We looked for the pressure at which the lattice parameter a of Ti2TaSnSe8 (P2/m) comes to 6.3913 Å, give or take 0.0060 Å. All runs were done with PBE+D3(BJ) in VASP. Keep in mind that results exist only at 0, 1, 2 and 4 GPa.

The search begins at 0 GPa, with a result of 6.4184 Å. So far the result is too high. We know that pressure usually shortens the lattice parameters, so the search moves to 2 GPa. That run gives 6.3575 Å. Drawing a straight line through the last two results puts the target near 0.9 GPa. The nearest setting we can use is 1 GPa, with a result of 6.3882 Å. The run at 1 GPa gives 6.3882 Å, close enough to 6.3913 Å. That took three runs in total.